## Finding the biaxial strain in the (010) plane that gives Mn2FeNi12Pt (Pmmm) the wanted maximum atomic spin moment

I want to know at which biaxial strain in the (010) plane the maximum atomic spin moment of Mn2FeNi12Pt (Pmmm) comes to 3.081 μB, within 0.007 μB. To find out, I run PBEsol calculations in Quantum ESPRESSO. For this question, I am limited to -1, 0, +1 and +2 %.

The first run, at 0 %, gives 3.140 μB. Since the result lies above the target and one run says nothing about the direction, I add a run at −1 %, which gives 3.078 μB. The result is close enough to the target, so I end the search after two runs.